# Locating a desired value of band gap among crystals of space group I-42d

Among 10 crystals of space group I-42d, a crystal with a band gap of 3.554 eV, within 0.100 eV, was sought by calculating the band gap of one candidate after another with PBE+D3(BJ) in GPAW. The underlying structures are those obtained from an earlier relaxation with PBE.

The table below gives the known mean atomic mass of every candidate.

```
candidate  mean atomic mass (u)
CdBi2S4                      94
SnSe2                        92
AlAgSe2                      73
BeSiAs2                      47
In2AsP                       84
LiCuH2                       18
MgSiN2                       20
SiS2                         31
BeSiN2                       16
InCuSe2                      84
```

Earlier results for crystals of space group I-42d show that those with a higher mean atomic mass mostly have a smaller band gap, and this trend guided the choice.

1. A calculation for LiCuH2, the first candidate, yields 1.874 eV.
2. Too low a value calls for a lower mean atomic mass, so BeSiN2, with 16 u, follows and gives 3.547 eV.

This crystal is therefore the one that was sought, and the search ended there.